This search looks for the shear strain between [001] and [110] that brings the mean nearest-neighbour distance of Ti2Pt2SiGe (P-4m2) to 2.535 Å. A deviation of up to 0.002 Å is accepted. All runs use PBEsol in CP2K 2026.2. The set of possible settings was limited to 0, +2.25, +4.5 and +6.75 %.

Run one is at +4.5 %, with a result of 2.526 Å. This undershoots the target. To learn which way to move, we try +2.25 %. The result is 2.536 Å. This value meets the target of 2.535 Å within the tolerance. The search is complete. An interpolation between the runs places an exact value of 2.535 Å near +2.47 %.